### The mean nearest-neighbour distance of crystals of space group R3m that contain nitrogen: a search for a target value

Calculations with PET-OMat-S in UPET are used to search 15 crystals of space group R3m that contain nitrogen. The target is a mean nearest-neighbour distance of 1.80 Å, with a tolerance of 0.03 Å. One candidate is calculated at a time. The mean atomic mass requires no new calculation. The table shows it for every candidate.

| candidate | mean atomic mass (u) |
|---|---|
| AlB3P2N2 | 18.7 |
| NaTiNCl | 30.1 |
| ZrTiCN | 41.3 |
| In5As2P2N | 80.0 |
| Sc4Al2InN7 | 31.9 |
| Al2In3As4N | 71.2 |
| In5Sb4N | 107.5 |
| MgSiN2 | 20.1 |
| TaWN | 126.3 |
| HfTiN2 | 63.6 |
| GaAgBrN | 67.9 |
| CaPCN | 24.3 |
| ScB4N5 | 15.8 |
| AlB4PN4 | 15.7 |
| Hf2TaNbC2N2 | 85.4 |

Earlier results for crystals of space group R3m that contain nitrogen show a pattern. Those with a higher mean atomic mass mostly have a larger mean nearest-neighbour distance. This guides the choice of candidates.

1. The starting candidate is In5Sb4N. The value obtained is 2.67 Å.
2. The result lies above the target. We therefore turn to a crystal with a lower mean atomic mass: AlB4PN4, at 15.7 u. Its value is 1.63 Å.
3. A linear estimate from the last two results points to a mean atomic mass near 30.7 u. The closest candidate left is NaTiNCl, with 30.1 u. Its value is 2.35 Å.
4. The last two results define a straight line. It reaches the target at a mean atomic mass of about 19.1 u. Among those left, AlB3P2N2 is closest, at 18.7 u, and gives 1.80 Å.

The search is complete after four runs. This is the crystal sought.